### Search among crystals that contain cadmium for a given bulk modulus

Which of 10 crystals that contain cadmium has a bulk modulus of 43.2 GPa, within 0.6 GPa? The bulk modulus is calculated with PET-MAD-S 1.6 in UPET 0.3.1, one candidate at a time.

Earlier calculations give the volume per atom of all candidates. They are collected in the following table.

```
candidate           volume per atom (Å³)
Cd2BiAsS6 (P-31c)                   25.2
ZnCdSe2 (R3m)                       25.7
Cd3HgTe3Se (R3m)                    33.7
Mg2Cd2Te3Se (Amm2)                  32.6
Cd3Hg2SeS4 (R3m)                    26.3
K3Mg2CdF9 (P-3m1)                   13.8
Cd4TeSe3 (P-43m)                    30.4
CdTe (P6_422)                       31.4
Cd2Sn2Te3Se (C2/m)                  29.0
Mg5Cd3Se8 (P222)                    27.2
```

Earlier results for crystals that contain cadmium show that those with a larger volume per atom mostly have a lower bulk modulus. This trend, which holds for crystals that contain cadmium, was used to guide the choice.

The first candidate is Cd3Hg2SeS4. Its bulk modulus comes out as 56.2 GPa.

Above target, hence a candidate with a larger volume per atom: Cd3HgTe3Se (volume per atom 33.7 Å³) gives 40.0 GPa.

From a straight line through the latest two points, a volume per atom of about 32.2 Å³ is expected. Mg2Cd2Te3Se (32.6 Å³) is calculated next: 38.8 GPa.

Contrary to expectation, Mg2Cd2Te3Se lies further from the target. So the volume per atom alone does not decide the outcome, and the search goes on. To raise the value, Cd4TeSe3 is calculated (volume per atom 30.4 Å³, smaller): 44.4 GPa.

The target corresponds, by a straight line through the two latest results, to a volume per atom of about 30.9 Å³. CdTe is closest at 31.4 Å³. It gives 43.2 GPa.

The crystal sought is therefore this one. No further candidates were examined.